For NiRu2 (P4/nmm), the biaxial strain in the (100) plane is to be found at which the volume per atom equals 12.48 Å³ within 0.03 Å³. Runs are made with r2SCAN in VASP. Only the settings -2, -1, 0, +1 and +2 % can be used for runs.

At 0 %, a value of 12.63 Å³ is obtained.

Because stretching a crystal usually gives it more volume, a value that is too high indicates on which side the search should continue. Accordingly, -1 % is tried next, and 12.46 Å³ is obtained.

Agreement with the target within the tolerance is reached, and the search is closed, two runs having been made.

The exact target, 12.48 Å³, corresponds to about -0.88 % when the runs are interpolated.